Sought: the biaxial strain in the (010) plane that gives Cs4V2S5 (Cm) a mean nearest-neighbour distance of 2.6169 Å, within 0.0005 Å. All runs were made with PBEsol in the unnamed plane-wave code. No settings other than -2.4, -1.6, -0.8 and 0 % were considered in the calculations.

First, a run at 0 % is performed, giving 2.6264 Å. The next run used -1.6 %, which gave 2.6198 Å. This setting was chosen on the side indicated by physics, since stretching a crystal usually moves its atoms apart and the preceding value was too high. A straight line through the last two runs reaches the target at about -2.30 %. The nearest available setting is -2.4 %, which gives 2.6167 Å. The deviation from the target is within the tolerance. The search was therefore closed.